I search for the biaxial strain in the (10-10) plane that brings the density of SiGe (P-6m2) to 4.048 g/cm³ ± 0.010 g/cm³, calculating with r2SCAN in GPAW. The settings I can compute are limited to -3.6, -2.4, -1.2 and 0 %.

At 0 %, the result is 3.897 g/cm³. My current result is too low, and stretching a crystal usually lowers its density. I therefore chose -2.4 % and obtained 4.048 g/cm³. The search ends at -2.4 %, which gives 4.048 g/cm³, within the tolerance. It took two runs.